Which of 13 boron-doped crystals has a maximum gap near the Fermi level of 2.4 eV, within 0.1 eV? The maximum gap near the Fermi level is calculated with PBEsol in the unnamed plane-wave code, one candidate at a time.

The candidates and their distances to the site's neighbours, as obtained in earlier calculations, are as follows.

```json
[
  {"candidate": "GeC", "crystal structure": "P3m1", "defect": "B-doped, cell of 40 atoms", "mean distance to neighbours (Å)": 2.007},
  {"candidate": "Si2CO6", "crystal structure": "C2", "defect": "B-doped, cell of 54 atoms", "mean distance to neighbours (Å)": 1.452},
  {"candidate": "Si3SnC4", "crystal structure": "P3m1", "defect": "B-doped, −1.5% biaxial strain in the (0001) plane, cell of 32 atoms", "mean distance to neighbours (Å)": 1.943},
  {"candidate": "GaAlSb2", "crystal structure": "I-42d", "defect": "B-doped, cell of 40 atoms", "mean distance to neighbours (Å)": 2.335},
  {"candidate": "ZnBeTe2", "crystal structure": "I-42d", "defect": "B-doped, cell of 32 atoms", "mean distance to neighbours (Å)": 2.404},
  {"candidate": "BeSnAsP", "crystal structure": "Cc", "defect": "B-doped, cell of 32 atoms", "mean distance to neighbours (Å)": 2.055},
  {"candidate": "Mg2ZnCdO4", "crystal structure": "Pmm2", "defect": "B-doped, cell of 32 atoms", "mean distance to neighbours (Å)": 1.884},
  {"candidate": "InP", "crystal structure": "zinc blende", "defect": "B-doped, cell of 32 atoms", "mean distance to neighbours (Å)": 2.052},
  {"candidate": "SiGeN2O", "crystal structure": "P2_1", "defect": "B-doped, cell of 30 atoms", "mean distance to neighbours (Å)": 1.549},
  {"candidate": "ZnGeAs2", "crystal structure": "I-42d", "defect": "B-doped, cell of 32 atoms", "mean distance to neighbours (Å)": 2.124},
  {"candidate": "Zn3Ga2Se6", "crystal structure": "R3", "defect": "B-doped, cell of 33 atoms", "mean distance to neighbours (Å)": 2.108},
  {"candidate": "ScGaSiGeO7", "crystal structure": "P1", "defect": "B-doped, cell of 44 atoms", "mean distance to neighbours (Å)": 1.481},
  {"candidate": "In2Ge2O7", "crystal structure": "Fd-3m", "defect": "B-doped, cell of 44 atoms", "mean distance to neighbours (Å)": 2.117}
]
```

For boron-doped crystals, earlier results indicate that the maximum gap near the Fermi level is mostly smaller where the distance to the site's neighbours is larger. The choice of candidates follows this trend.

The first candidate is B-doped ZnGeAs2, with a maximum gap near the Fermi level of 0.4 eV. That is too low, so a crystal with a smaller distance to the site's neighbours comes next: B-doped SiGeN2O, with a distance to the site's neighbours of 1.549 Å. It gives 3.5 eV. Too high. Next is B-doped Mg2ZnCdO4, whose distance to the site's neighbours is larger at 1.884 Å. Result: 1.1 eV. With three runs completed, the results and the guiding rule narrow the distance to the site's neighbours of the wanted crystal to the range from 1.549 Å to 1.884 Å. The candidate list contains no untried crystal in this range, so the search ends here. The nearest result was 3.5 eV, for B-doped SiGeN2O.